## Crystals that contain zinc: finding a crystal by its minimum direct gap

Task: pick out, from 14 crystals that contain zinc, one with a minimum direct gap of 0.5 eV (within 0.1 eV). The minimum direct gap comes from r2SCAN+D3(BJ) runs in GPAW, one crystal per run. The calculations used structures already relaxed with a different method, PBEsol.

The mean atomic mass of each candidate is known in advance. Here it is.

| candidate | structure | mean atomic mass (u) |
|---|---|---|
| HgZnTe2 | P3m1 | 130.29 |
| MgZnO2 | P3m1 | 30.42 |
| MgZnSe2 | R3m | 61.91 |
| Zn2Cd2SeS3 | P3m1 | 66.34 |
| CdZnS2 | P3m1 | 60.48 |
| Zn5TeSe4 | Imm2 | 77.04 |
| ZnCdO2 | P-4m2 | 52.45 |
| ZnCdGe2O6 | R3 | 41.90 |
| ZnCdTe2 | P-4m2 | 108.25 |
| MgZnCdS3 | P3m1 | 49.71 |
| MgZnO2 | P-6m2 | 30.42 |
| ZnCdSn2O6 | R3 | 51.12 |
| ZnS | wurtzite | 48.72 |
| Zn2SiGeN4 | Pc | 35.94 |

Among crystals that contain zinc, a higher mean atomic mass mostly goes with a smaller minimum direct gap. We use this to choose the next candidate.

The first candidate is Zn2SiGeN4. Its minimum direct gap comes out at 3.3 eV.

That is too high. So we pick a crystal with a higher mean atomic mass: ZnCdTe2, whose mean atomic mass is 108.25 u. It gives 1.5 eV.

A higher mean atomic mass should bring the value down. So we try HgZnTe2, at 130.29 u. The result is 0.6 eV.

The search ends here. This crystal is the one.